The task: find the biaxial strain in the (0001) plane at which BN (P6_3/mmc) has a band gap of 3.74 eV, within 0.02 eV. We use RPBE in VASP for each run. The structures used here come from an earlier relaxation with rev-vdW-DF2. The calculations can be done at -1.5, 0, +1.5 and +3 %. No other settings are available.

The first try is at 0 %, and it gives 3.61 eV.

We are below the target, but one run gives no direction. The second run, at +1.5 %, gives 3.48 eV.

The linear estimate from the last two runs is about -1.5 %. The nearest setting is -1.5 %. There we get 3.73 eV.

That is within the tolerance, so the search stops here.